I look for a band gap of 0.695 eV, within 0.070 eV, among 13 crystals that contain zinc. The calculations are done with PBEsol in GPAW 26.7.0, one crystal at a time. The geometries used here come from an earlier relaxation with r2SCAN, which is a different method.

What I have to start with is the mean atomic mass of each candidate, listed below.

| candidate | structure | mean atomic mass (u) |
|---|---|---|
| ZnCuAgSnTe4 | I-4 | 108 |
| ZnTeO4 | P2/c | 43 |
| Zn2GeSnAs4 | Aem2 | 78 |
| MgZn2CoF8 | P-1 | 30 |
| ZnCdSeS | P3m1 | 72 |
| Zn2GaCuS4 | I-42m | 49 |
| ZnO | rock salt | 41 |
| ZnCuAgSnTe4 | Aem2 | 108 |
| Zn2BeSe2S | P3m1 | 55 |
| Zn2TeSe | P3m1 | 84 |
| ZnCu2PbSe4 | I-4 | 89 |
| Mg5Zn3Se4S4 | Cm | 48 |
| ZnCd3S4 | Pm | 66 |

Earlier results for crystals that contain zinc show that those with a higher mean atomic mass mostly have a smaller band gap. I use this to guide my choice.

I start with Zn2GaCuS4, whose band gap comes out at 1.202 eV. Too high, then. I move to ZnCdSeS, whose mean atomic mass is higher at 72 u, and get 0.699 eV. The result for ZnCdSeS is 0.699 eV, which meets the target of 0.695 eV after two runs.